The maximum zone-centre phonon frequency without LO shift of crystals of space group I-4m2: locating a target value

Calculations with LDA in CP2K are used to search 15 crystals of space group I-4m2 for one with a maximum zone-centre phonon frequency without LO shift of 297 cm⁻¹, within 20 cm⁻¹. Only one candidate is calculated at a time.

The following values of the mean nearest-neighbour distance are available from earlier calculations.

```
candidate   mean nearest-neighbour distance (Å)
GeBiSbSe4                                  2.79
Ga2CuPS2                                   2.28
Si3GeC2                                    1.97
GeSn                                       2.80
GeBiSbS4                                   2.68
GeSb2Se4                                   2.77
YSc2InN4                                   2.22
In2CuBiSe2                                 2.57
Ga3In2As5                                  2.48
Ga2InBi2P                                  2.59
GeBiSbTe4                                  2.98
Zn5TeSe2S2                                 2.39
SnBiSbS4                                   2.74
ScBSe3                                     2.28
GaIn2Sb3                                   2.72
```

For crystals of space group I-4m2, earlier results indicate that the maximum zone-centre phonon frequency without LO shift is mostly lower where the mean nearest-neighbour distance is larger. This trend is used in choosing the next candidate. YSc2InN4 is calculated first. The result is 520 cm⁻¹. As the result is too high, In2CuBiSe2 is taken next, its mean nearest-neighbour distance of 2.57 Å being larger. The calculation gives 200 cm⁻¹. A straight-line estimate gives a mean nearest-neighbour distance of approximately 2.46 Å for the target. Of the candidates left, Ga3In2As5 lies nearest, at 2.48 Å, and a value of 268 cm⁻¹ is found. A straight line through the last two results puts the target at a mean nearest-neighbour distance of about 2.44 Å. Of the remaining candidates, Zn5TeSe2S2 comes nearest (2.39 Å), and it gives 313 cm⁻¹. The crystal sought has thus been found, after four runs.